The goal is a crystal with a formation energy of −2.640 eV/atom, within 0.100 eV/atom, from a pool of 9 crystals of space group Pna2_1. Calculations with r2SCAN, run in the unnamed code, check the candidates one by one.

The table shows the volume per atom for every candidate, taken from earlier calculations.

```
candidate  volume per atom (Å³)
TiZnO3                     10.0
MgGeP2                     22.1
SiO2                       14.7
Sc2O3                      12.3
CdSiN2                     11.9
ZnHgSe2                    25.9
MgGeN2                     11.7
MgGeAs2                    24.7
MgGeSb2                    31.5
```

The search is guided by earlier results for crystals of space group Pna2_1, in which a larger volume per atom usually came with a higher formation energy.

The first candidate is MgGeAs2, with a formation energy of −0.359 eV/atom.

That is too high, so the next candidate should have a smaller volume per atom: CdSiN2, at 11.9 Å³. It gives −0.733 eV/atom.

The result lies above the target. We move to a crystal with a smaller volume per atom, TiZnO3 (10.0 Å³), and get −2.592 eV/atom.

That matches the target of −2.640 eV/atom within the tolerance, so the search ends with this crystal.